## Which biaxial strain in its plane brings the film height of Sb2Te3 (single layer) to a set value

At which biaxial strain in its plane does Sb2Te3 (single layer) have a film height of 7.43 Å, within 0.01 Å? To find out, we run PBE+D3(BJ) calculations in GPAW at several settings. Calculations are available only at -1, -0.5, 0, +0.5 and +1 %, so the answer has to be chosen from among these settings.

A first calculation at 0 % yields 7.39 Å. Since the result is too low and a single point gives no direction, a second run at +0.5 % is needed. It yields 7.36 Å.

A straight line through the last two runs reaches the target at about -0.67 %. The nearest available setting is -0.5 %, which gives 7.43 Å. That is close enough to the target, and the search is complete after three runs.

For reference, all of these runs are collected in the following table in the order they were made.

| strain (%) | height (Å) |
|---|---|
| 0 | 7.39 |
| 0.5 | 7.36 |
| -0.5 | 7.43 |